Using VASP with PBEsol, we search for the biaxial strain in the (001) plane at which Zr2Si (I4/mcm) has a volume per atom of 19.22 Å³, to within 0.06 Å³. Runs can be done at 0, +1.5, +3 and +4.5 %, but not at any setting in between or beyond.

The search begins at 0 %, with a result of 18.87 Å³. So far the value is too low. Since stretching a crystal usually gives it more volume, the next setting to try is +3 %, which gives 19.67 Å³. A linear estimate from the last two runs points to about +1.3 %. We use +1.5 %, the nearest setting we can run, and obtain 19.26 Å³. That falls close enough to 19.22 Å³, and the search is done.